In this example we ask at which biaxial strain in the (001) plane the in-plane stress of Ba2LaCu3O7 (Pmmm) reaches 5.250 GPa, within 0.600 GPa. We answer the question with calculations using r2SCAN in VASP. It should be kept in mind that runs are possible at -2, -1, +1 and +2 % and at no other settings.

At −1 %, the calculated value is −2.896 GPa. The value so far is too low. We know that more stretching needs more tensile stress, so the next setting to try is +1 %. It gives 2.629 GPa.

The last two runs define a straight line, which crosses the target at approximately +1.9 %. At the nearest available setting, +2 %, we obtain 5.068 GPa. The result meets the target of 5.250 GPa within the tolerance, and no further runs are needed.